At which share of Cd replaced by In does the density of ZnCd2Pt (P4/mmm) come to 10.98 g/cm³, within 0.03 g/cm³? The question is addressed by calculations with PET-MAD-S 1.6, carried out in UPET 0.3.1. Calculations are available only at 0, 25, 50, 75 and 100 %, so the question can be answered only for these settings.

At 50 %, the initial calculation yields 11.30 g/cm³. This is above the target, and a single run does not show in which direction to move, so a second run is made at 75 %. It gives 11.16 g/cm³.

The direction of the last step was correct, but the target was not reached. Continuing to 100 % gives 11.00 g/cm³. That value is acceptable, and the search is complete.

All calculations made in the course of the search appear in the following table, in chronological order.

```
share replaced (%)  density (g/cm³)
50                            11.30
75                            11.16
100                           11.00
```